### Finding a target Debye temperature among crystals of space group Immm

The search covers 15 crystals of space group Immm and looks for a Debye temperature of 424 K ± 20 K. Each candidate gets its own PET-OMat-S calculation in UPET. The mean nearest-neighbour distance of each candidate is known from earlier calculations and appears below.

```
candidate  mean nearest-neighbour distance (Å)
HfNb2C3                                   2.27
CoPt2Si6                                  2.37
CaMg3H8                                   1.97
Zr2TiN3                                   2.22
VPt2                                      2.70
Pb5SeS4                                   3.00
Ni2Mo                                     2.55
Zr2Ti3N5                                  2.16
CoNi4Si10                                 2.32
TiVSi2                                    2.54
TiTaSi2                                   2.59
CdPb2Se3                                  2.95
Mg6SiSn2                                  2.82
Ni2W3                                     2.62
Sc2GaN3                                   2.19
```

Earlier results for crystals of space group Immm show a trend: as the mean nearest-neighbour distance grows, the Debye temperature mostly falls. This trend steers the choice of the next candidate.

The candidate Pb5SeS4 goes first and gives 201 K. The result falls short of the target. We move to a smaller mean nearest-neighbour distance and pick Ni2W3 (2.62 Å), which gives 301 K. The linear estimate from the last two results is a mean nearest-neighbour distance of about 2.15 Å. The nearest remaining candidate is Zr2Ti3N5, at 2.16 Å, which gives 718 K. The last two results, joined by a straight line, call for a mean nearest-neighbour distance near 2.48 Å. Among the candidates left, TiVSi2 at 2.54 Å comes nearest and gives 407 K. This crystal meets the target of 424 K. The search ends after four runs.